The aim is to find the share of Se replaced by S at which Ga2TeSe (single layer) has a band gap of 0.958 eV, within 0.020 eV. The runs use PBE in the unnamed plane-wave code. Runs can be made at 0, 33.3, 66.7 and 100 % only.

A first calculation at 100 % yields 0.912 eV. A result that is too low at an extreme setting leaves settings on one side only. The search therefore continued with 33.3 %. This run gave 1.129 eV. The target lies between the results at 33.3 % and 100 %. The next run is at 66.7 %, between the two. It gives 1.025 eV. The search ended without a suitable setting. The settings 66.7 % and 100 % are neighbours, and the target lies between their results. Neither result is within the tolerance. The closest is 100 %, with 0.912 eV. Linear interpolation places the target of 0.958 eV at about 86 %.